The question here is which of 8 crystals of three elements has a formation energy of −0.3913 eV/atom, within 0.0400 eV/atom. I calculated the formation energy for one candidate at a time with LDA in SIESTA 5.4.2. The mean nearest-neighbour distance of each candidate is known from earlier calculations and is listed in the following table.

<table>
<tr><th>candidate</th><th>structure</th><th>mean nearest-neighbour distance (Å)</th></tr>
<tr><td>NbSe2F</td><td>P4/mmm</td><td>2.2367</td></tr>
<tr><td>Sc3SbTe6</td><td>R3m</td><td>2.8691</td></tr>
<tr><td>Li4RhH4</td><td>I4/m</td><td>1.7964</td></tr>
<tr><td>In3Ag3Sn2</td><td>Pm</td><td>2.7946</td></tr>
<tr><td>Li2AuPd</td><td>Heusler</td><td>2.5424</td></tr>
<tr><td>Sn4Se5S3</td><td>P3m1</td><td>2.7560</td></tr>
<tr><td>ZrCdO3</td><td>R3c</td><td>2.0742</td></tr>
<tr><td>GaInSe2</td><td>P6_3mc</td><td>2.5459</td></tr>
</table>

Earlier results show a tendency among crystals of three elements: a larger mean nearest-neighbour distance mostly goes with a higher formation energy. This served as a guide for the choice.

A first calculation for Sn4Se5S3 gave −0.2603 eV/atom.

To bring the value down, I chose Li2AuPd, whose mean nearest-neighbour distance is smaller at 2.5424 Å. Its result was −0.5328 eV/atom.

I estimated the required mean nearest-neighbour distance at about 2.6533 Å with a straight line through the last two points. GaInSe2, at 2.5459 Å, was the closest match left and gave −0.5049 eV/atom.

The results and the search rule place the wanted crystal at a mean nearest-neighbour distance between 2.5459 Å and 2.7560 Å. Because no untried candidate lies in that range, the search ends here after three runs. Of the crystals computed, GaInSe2 came nearest, at −0.5049 eV/atom.